# Screening films that contain silicon for a target ionisation energy

Target: an ionisation energy of 4.7 eV, within 0.1 eV. Candidates: 12 films that contain silicon. Method: PBEsol in Quantum ESPRESSO, one candidate at a time.

Earlier calculations provide the band gap for all candidates, as listed here.

\begin{tabular}{lrrr}
\hline
candidate & crystal structure & film & band gap (eV) \\
\hline
Zr3Si3N6Cl2F4(010) & – & 7 Å, Cl at the surface & 2.745 \\
Li4SiGeO6(010) & Cm & 9.5 Å & 4.153 \\
SiSn(010) & Amm2 & 16.9 Å, H-capped & 0.694 \\
Al2SiGeO7(010) & Cm & 3.9 Å & 1.196 \\
ZnSiP2(11-20) & R3m & 3.8 Å & 1.516 \\
SiC3(11-20) & R3m & 4.2 Å & 0.492 \\
La2CuAgSi2(11-20) & P-6m2 & 4.2 Å & 0.149 \\
ZrSiO4(101) & I4\_1/a & 12.9 Å & 3.626 \\
SnSiO4(100) & Pmn2\_1 & 7.4 Å & 0.591 \\
SiN2(110) & Pa-3 & 7.9 Å & 0.327 \\
Si5Ge(11-20) & P3m1 & 7.7 Å, H-capped & 1.106 \\
Si3Sn(100) & P2/m & 11.4 Å, H-capped & 0.427 \\
\hline
\end{tabular}

The search relies on a rule for films that contain silicon. From earlier results, those with a larger band gap mostly show a higher ionisation energy.

The search begins with Si3Sn(100), which gives 4.4 eV.

Below the target, so we move to a larger band gap. SiSn(010) has 0.694 eV and gives 4.4 eV.

This falls short. The next candidate, Si5Ge(11-20), has a larger band gap of 1.106 eV. Its result is 4.7 eV.

The search is complete. This is the crystal it was looking for.